The goal is a volume per atom of 10.503 Å³ for NbMoN2 (P-3m1), within 0.030 Å³. We vary the biaxial strain in the (0001) plane and calculate with AM05 in SIESTA 5.4.2. Calculations are available only at -2, -1, 0, +1 and +2 %.

At 0 %, the result is 10.172 Å³.

So far the value is too low. The next setting is +2 %, chosen because stretching a crystal usually gives it more volume. It gives 10.486 Å³. The tolerance is met, and the search ends here.